**Selection of a crystal with a chosen formation energy from crystals of space group I4mm**

Among 10 crystals of space group I4mm, one is sought whose formation energy equals -0.772 eV/atom to within 0.090 eV/atom. Candidates are calculated one by one with rSCAN in VASP 6.6.1. Known values of mean atomic mass for the candidates are listed below.

\begin{tabular}{lr}
\hline
candidate & mean atomic mass (u) \\
\hline
ZrTiPb2O6 & 65 \\
BaCa2PbBiSbS & 112 \\
TiSnPb2O6 & 68 \\
ZrTiGe2O6 & 38 \\
Ca2Pb2BiSbS & 122 \\
BaSr3Sb2O & 94 \\
BaSr2CaSb2O & 87 \\
HfWSi & 130 \\
BaCa3Sb2O & 74 \\
WSiGe & 95 \\
\hline
\end{tabular}

Previous results for crystals of space group I4mm relate the two properties. Those with a higher mean atomic mass mostly have a higher formation energy, and this directs the choice. Starting with BaSr2CaSb2O, the result is -1.794 eV/atom. Since the value is too low, the search moves to a higher mean atomic mass. Ca2Pb2BiSbS, with 122 u, gives -0.763 eV/atom. The target is reached with Ca2Pb2BiSbS, at -0.763 eV/atom, after two runs.